Tuning the volume per atom of YFeNi4 (P-6m2) by share of Ni replaced by Pt

Using PBEsol in VASP, we look for the share of Ni replaced by Pt at which the volume per atom of YFeNi4 (P-6m2) comes to 17.2 Å³, with a tolerance of 0.2 Å³. For this question, the available settings are 0, 25, 50, 75 and 100 %, and we cannot compute any values in between.

We start at 75 % and obtain 16.2 Å³. We are below the target but cannot yet tell which way to go, so we run at 100 % as well. This gives 17.2 Å³. This lies within the tolerance of the target, so the search ends after two runs.